# The share of Ge replaced by Si at which HfGe2N4 (R3m) reaches a given formation energy

To find the share of Ge replaced by Si at which HfGe2N4 (R3m) has a formation energy of -0.70 eV/atom (within 0.05 eV/atom), calculations were run with SevenNet-l3i5 using SevenNet 0.13.0. The settings covered by the runs are 0, 25, 75 and 100 %. No other settings can be checked with this data.

Starting at 25 %, the calculation gives -0.57 eV/atom.

The result lies above the target. To learn which way to go, a second run is made at 0 %, giving -0.42 eV/atom.

This step went the wrong way. Trying 75 %, on the other side, gives -0.84 eV/atom.

No available setting gives a result close enough to -0.70 eV/atom. The target lies between the results of two neighbouring settings, 25 % and 75 %, and neither is within the tolerance. 25 % comes closest, with -0.57 eV/atom. On a straight line between the two results, the target falls at about 49 %.